Our aim was to tune the biaxial strain in the (0001) plane until the maximum zone-centre phonon frequency without LO shift of Ge3N4 (P6_3/m) came within 4.00 cm⁻¹ of 896.54 cm⁻¹. All runs were done in the unnamed plane-wave code with PBEsol. Our choice was restricted to the settings we could actually run, which were -3.6, -2.4, -1.2 and 0 %.

We started at 0 % and got 890.15 cm⁻¹.

The value from the first run, at the extreme setting, was too low. With only one direction left to go, we moved on to −1.2 %. This run gave 907.89 cm⁻¹. The target of 896.54 cm⁻¹ lies between the results for −1.2 % and 0 %, which are neighbouring settings, but neither result is within the tolerance. The closest one is 0 % with 890.15 cm⁻¹. A straight line between the two results would reach the target at about −0.4 %.